Which strain along [001] under uniaxial stress gives Mg2SiO4 (spinel) the wanted minimum direct gap

Aim: find the strain along [001] under uniaxial stress at which Mg2SiO4 (spinel) has a minimum direct gap of 6.79 eV, within 0.01 eV. Calculations with HSE06@PBE in GPAW 26.7.0. The structures used here were first relaxed with PBEsol. Available settings for the runs: -1, 0, +1 and +2 %. No other values can be run.

At 0 % the first run gives 6.96 eV. With the value too high and only one run so far, the next run is at +1 %. It gives 6.88 eV.

The last two runs, joined by a straight line, put the target near +2.1 %. At +2 %, the nearest setting, the result is 6.79 eV. That meets the target 6.79 eV within tolerance. Search stopped after three runs.

For reference, the full sequence of runs is tabulated below.

| strain (%) | minimum direct gap (eV) |
|---|---|
| 0 | 6.96 |
| 1 | 6.88 |
| 2 | 6.79 |